# ZrRuN2 (R-3m): setting band gap by shear strain between [0001] and [1-100]

Goal: find the shear strain between [0001] and [1-100] at which the band gap of ZrRuN2 (R-3m) reaches 0.35 eV, within 0.01 eV. Calculations with PBEsol in Quantum ESPRESSO. The available settings are 0, +1.2, +2.4 and +3.6 %, and no others can be run.

The starting run, at +1.2 %, yields 0.38 eV. Above target. One run does not show which way to go, so +3.6 % is tried next: 0.32 eV. Straight-line estimate: +2.4 %. Next run at +2.4 %, the nearest available, returns 0.35 eV. Close enough to the target of 0.35 eV. Search finished.

The table below lists every run from this entry in order of execution.

| strain (%) | band gap (eV) |
|---|---|
| 1.2 | 0.38 |
| 3.6 | 0.32 |
| 2.4 | 0.35 |